## Target transverse speed of sound among crystals of four elements

Which of 14 crystals of four elements has a transverse speed of sound of 3.170 km/s, within 0.070 km/s? Candidates are calculated one at a time with SevenNet-l3i5 in SevenNet.

The mean atomic mass is available for all candidates and appears in the following table.

| candidate | structure | mean atomic mass (u) |
|---|---|---|
| YGa2InO6 | R3 | 43.9 |
| Ba2SrZr3O9 | Amm2 | 52.0 |
| YScTa2O8 | C2 | 52.0 |
| Eu3In2O5F2 | I4/mmm | 67.0 |
| MnFeCoPt | Pmmm | 91.2 |
| Ba2Fe4Se3S3 | Amm2 | 69.3 |
| Mg2Cd2SeS3 | Cm | 56.1 |
| B6Sb3AsP2 | P31m | 47.3 |
| Mg2TiGeO6 | C2/m | 26.5 |
| ZrHfGe2O6 | P4/mmm | 51.1 |
| In4TeSeO4 | Cmmm | 73.0 |
| SrMnWO6 | P312 | 46.9 |
| ScGaBi2O6 | R3 | 62.9 |
| Fe2Co5NiPt8 | I-42m | 126.6 |

We rely on a trend found in earlier results for crystals of four elements. A higher mean atomic mass there mostly comes with a lower transverse speed of sound. This trend informs which candidate to try. The search starts with B6Sb3AsP2, which gives 3.779 km/s. Too high a result calls for a higher mean atomic mass. The candidate Eu3In2O5F2, at 67.0 u, gives 2.197 km/s. A linear estimate gives a mean atomic mass of about 54.9 u. Among the remaining candidates, Mg2Cd2SeS3 comes closest at 56.1 u. It gives 2.130 km/s. Against expectation, the result for Mg2Cd2SeS3 is further from the target. The mean atomic mass gives only a rough guide. Since the value is too low, ZrHfGe2O6 is taken next for its lower mean atomic mass of 51.1 u. The result is 3.124 km/s. This crystal is the one that was sought. Its value matches the target of 3.170 km/s within the tolerance.